We searched 10 crystals that contain nitrogen for a density of 10.9 g/cm³ within 0.3 g/cm³, calculating one candidate at a time with PBE in SIESTA.

Listed below is the mean atomic mass of each candidate, already known:

```
candidate  structure  mean atomic mass (u)
CrW3N4          P3m1                 82.44
MgSiN2          P3m1                 20.10
Ga2InN3           Cm                 49.38
MoN        rock salt                 54.98
ZrHf3N4        Pm-3m                 85.34
MoN          WC type                 54.98
TaNbCN          Pmm2                 74.97
Mg2SiGeN4        I-4                 25.67
TiNbVN3         C2/c                 38.96
Zr4C3N          R-3m                 51.87
```

Among crystals that contain nitrogen, a higher mean atomic mass has mostly gone with a higher density in earlier results. The choice follows this.

The first candidate is CrW3N4, with a density of 11.7 g/cm³. Since the value is too high, we pick TaNbCN with its lower mean atomic mass (74.97 u) and obtain 11.0 g/cm³. The target, 10.9 g/cm³, is met within tolerance, so the search ends with this crystal after two runs.